Finding the thickness of a film with (110) faces that gives WSiGe (I4mm) a chosen work function

At which thickness of a film with (110) faces does the work function of WSiGe (I4mm) come to 4.568 eV, within 0.007 eV? Calculations with PBEsol in VASP 6.6.1 answer this. Runs are available only at the following settings: 4.6, 9.2, 13.8 and 18.4 Å.

Starting at 18.4 Å, the calculation gives 4.419 eV.

The search started at one end of the range of settings. That first value was too low, so the search has to head the other way. Trying 9.2 Å gives 4.439 eV.

That moved in the right direction, though not far enough. The next run, at 4.6 Å, gives 4.563 eV.

The result lies within the tolerance, and the search is finished.